We look for the shear strain ε_xy that brings the energy above the undeformed crystal of CdSe (zinc blende) to 2.4 meV/atom, allowing a tolerance of 0.1 meV/atom. The calculations use PBE in the unnamed plane-wave code. Calculations are available only at +0.57, +0.86, +1.14, +1.43, +1.71 and +2 %, so the answer has to be one of these settings.

A first calculation at +2 % yields 3.2 meV/atom.
Because the energy rises as the crystal is deformed further and the current value is too high, the search moves to +1.43 %. The result there is 1.7 meV/atom.
The results at +1.43 % and +2 % bracket the target. A run at +1.71 %, between them, yields 2.4 meV/atom.
This lies within the tolerance, so 2.4 meV/atom counts as reached after three runs in total.